The question is which of 13 crystals that contain cadmium has a phonon-limited resistivity at 300 K of 11.64 μΩ cm, within 1.00 μΩ cm. We calculate the phonon-limited resistivity at 300 K one candidate at a time with PBEsol in the unnamed plane-wave code. We already have the Drude plasma energy of every candidate from earlier calculations. The table sums it up.

| candidate | Drude plasma energy (eV) |
|---|---|
| Ti3CdC (Pm-3m) | 3.25 |
| LaCd2Ge2 (P-3m1) | 4.67 |
| CdAg2 (R-3m) | 8.13 |
| CdPt (P4/mmm) | 7.18 |
| TiCd (P4/nmm) | 4.34 |
| ScCd (CsCl type) | 4.16 |
| CdPd (WC type) | 6.67 |
| InCd2N (R-3m) | 5.11 |
| HfCd3 (I4/mmm) | 4.76 |
| CdAg2Au (P-3m1) | 7.84 |
| CaCd (CsCl type) | 6.16 |
| SrCd (CsCl type) | 4.85 |
| SrCdGe (P-6m2) | 3.07 |

Earlier work on crystals that contain cadmium gives a useful rule of thumb: higher Drude plasma energy, mostly lower phonon-limited resistivity at 300 K. That is what steers the next pick.

1. The first candidate is LaCd2Ge2, and its phonon-limited resistivity at 300 K comes out at 19.43 μΩ cm.
2. The result is above target, so a higher Drude plasma energy is called for. InCd2N has 5.11 eV and comes out at 40.00 μΩ cm.
3. The result for InCd2N goes the opposite way from what the rule of thumb suggests. Clearly more than Drude plasma energy is at play here. We keep going. Since the value is too high, we try CdPt, which has a higher Drude plasma energy of 7.18 eV. Result: 3.54 μΩ cm.
4. A straight line through the last two results puts the target at a Drude plasma energy of about 6.72 eV. Of the crystals left, CdPd comes nearest, at 6.67 eV, and it gives 5.34 μΩ cm.
5. That is too low, so we move to a crystal with a lower Drude plasma energy: CaCd, at 6.16 eV. It gives 11.04 μΩ cm.

So this is the one, and the search ends here.